Finding the strain along [0001] under uniaxial stress that gives SiC (P3m1) a wanted volume per atom

Question: what strain along [0001] under uniaxial stress gives SiC (P3m1) a volume per atom of 10.53 Å³, within 0.01 Å³? Runs at several settings with PBEsol in VASP 6.6.1 answer it. The calculations are limited to 0, +1, +2 and +3 %, and no other settings are possible.

We start at +3 % and obtain 10.61 Å³.
Current value: too high. Because stretching a crystal usually gives it more volume, the search moves toward +1 %. Result: 10.44 Å³.
Drawing a straight line through the last two points puts the target near +2.1 %. We run at +2 %, the closest setting, and get 10.53 Å³.
This is within the tolerance, so the search stops here.